Screening crystals that contain tungsten by formation energy

We are looking among 15 crystals that contain tungsten for one with a formation energy of -0.6371 eV/atom, give or take 0.0800 eV/atom. Candidates are calculated one by one with PBE in the unnamed code. Earlier calculations give the following mean nearest-neighbour distance for each candidate.

| candidate | structure | mean nearest-neighbour distance (Å) |
|---|---|---|
| Zr2NbW3N6 | P3m1 | 2.1850 |
| WSi2 | I4/mmm | 2.6119 |
| TaWMo2 | Cmm2 | 2.7333 |
| W2TeO9 | Cm | 1.8824 |
| NbWO5 | I4mm | 1.8806 |
| Ti3WCN | Imm2 | 2.0518 |
| W3MoO12 | P4 | 1.8227 |
| NiIrW2 | Pmmm | 2.6634 |
| VWN2 | P4/mmm | 2.1161 |
| WMoO6 | P4/mmm | 1.9102 |
| WB | I4_1/amd | 2.1108 |
| Pt3W | I4/mmm | 2.7712 |
| NbWMo2 | Heusler | 2.7690 |
| WGe2 | I4/mmm | 2.7011 |
| TaWMo2P4 | Pmm2 | 2.4731 |

The choice is guided by earlier results for crystals that contain tungsten, where a larger mean nearest-neighbour distance usually came with a higher formation energy.

We start with NbWMo2. Its formation energy is -0.1076 eV/atom. Too high. Next is TaWMo2P4, whose mean nearest-neighbour distance is smaller at 2.4731 Å, and it gives -0.6726 eV/atom. This is the crystal we were looking for, so the search stops after two runs.